For AlP (zinc blende), the strain along [001] under uniaxial stress is varied until the volume per atom comes to 21.401 Å³ within 0.020 Å³. Runs use tblite with GFN1-xTB. The available settings are -1.5, 0, +1.5 and +3 %. Runs at other settings are not possible.

At +3 %, the first calculation gives 21.733 Å³. The value is too high, and stretching a crystal usually gives it more volume. The next setting is therefore +1.5 %, with a result of 21.606 Å³. A straight line through the last two runs reaches the target at about -0.9 %. The nearest available setting, -1.5 %, gives 21.396 Å³. The result lies within the tolerance of the target, and the search stops after three runs.